## Finding the biaxial strain in the (001) plane that gives TaNb4N5 (Cm) the wanted density

Let's find which biaxial strain in the (001) plane brings the density of TaNb4N5 (Cm) to 9.711 g/cm³, within 0.040 g/cm³. The calculations use PET-MAD-S 1.6 in UPET 0.3.1. The set of possible runs is limited to -3, -1.5, 0, +1.5 and +3 %.

We start at +3 % and get 9.069 g/cm³. The value so far is too low. We know that stretching a crystal usually lowers its density, so the next setting should lie on the side that corrects this. That points to +1.5 %, which gives 9.271 g/cm³. If we draw a straight line through the last two runs, it reaches the target at about -1.8 %. The nearest setting we can use is -1.5 %, and that gives 9.696 g/cm³. That is within the tolerance, so the search ends here, after three runs.